The task is to identify which of 11 films with (100) faces has a minimum direct gap of 4.3 eV within 0.1 eV. Candidates are calculated one after another with r2SCAN, using the unnamed plane-wave code.

The mean nearest-neighbour distance of each candidate, known from earlier calculations, is listed in the following table.

```
candidate       crystal structure    film  mean nearest-neighbour distance (Å)
BeAg2SnS4(100)                I-4   5.6 Å                                 2.21
Mg2AlAgS4(100)              I-42m  14.2 Å                                 2.31
HfO2(100)                  P2_1/c  15.1 Å                                 2.05
CO2(100)                 P4_12_12  10.2 Å                                 1.31
AlGa4P5(100)                 Imm2   7.8 Å                                 2.33
Li2ScInO4(100)              I-4m2  10.6 Å                                 2.11
Ga5Sb3As2(100)               Imm2   6.3 Å                                 2.53
MgZn2Te3(100)                Imm2  10.9 Å                                 2.64
Y2ScInN4(100)               I-4m2  12.0 Å                                 2.28
Ba2CdAs2(100)              Cmc2_1   9.1 Å                                 2.87
Mg2InCuS4(100)              I-42m   8.4 Å                                 2.39
```

The choice of the next candidate was guided by earlier results for films with (100) faces, according to which the minimum direct gap mostly falls as the mean nearest-neighbour distance rises.

The search is started with Y2ScInN4(100), which gives 1.6 eV.

A crystal with a smaller mean nearest-neighbour distance is required because the result lies below the target. CO2(100), with a mean nearest-neighbour distance of 1.31 Å, is calculated next and gives 5.9 eV.

A crystal with a larger mean nearest-neighbour distance is required because the result lies above the target. HfO2(100), with a mean nearest-neighbour distance of 2.05 Å, is calculated next and gives 4.2 eV.

This is within the tolerance of the target, 4.3 eV, and this crystal is therefore identified as the one sought. The search ended after three runs.